Finding a target effective hole mass among crystals of three elements

This page records a search among 10 crystals of three elements for an effective hole mass of 0.644 mₑ, within 0.050 mₑ. Each candidate is calculated in turn with r2SCAN+rVV10 in VASP. The crystal structures had been relaxed with r2SCAN+D3(BJ) before these calculations. Values of minimum direct gap, known for each candidate from previous calculations, are summarised in the following table.

```
candidate,structure,minimum direct gap (eV)
W2SeS3,Cm,1.731
Al8Se5S3,Cm,1.714
Mo4Se7S,Cm,1.473
W4SeS7,Cm,1.673
Ga8Se5S3,Cm,1.679
GaTlS2,P-6m2,0.714
ZnSnO2,P4mm,2.132
SnSeS,Cm,1.074
Be4I5Br3,P1,4.866
In8Se5S3,Cm,0.998
```

The candidates were chosen with the help of a trend seen in earlier results for crystals of three elements: where the minimum direct gap is larger, the effective hole mass is mostly larger as well. The search is started with Ga8Se5S3. Its effective hole mass is found to be 0.380 mₑ. The value lies below the target, and a candidate with a larger minimum direct gap is taken: ZnSnO2 (2.132 eV), which gives 1.583 mₑ. Following a straight line through the last two results, a minimum direct gap of about 1.778 eV should fit. W2SeS3, with 1.731 eV, is the nearest remaining and gives 0.689 mₑ. The target of 0.644 mₑ is met within the tolerance, so this crystal is the one that was looked for.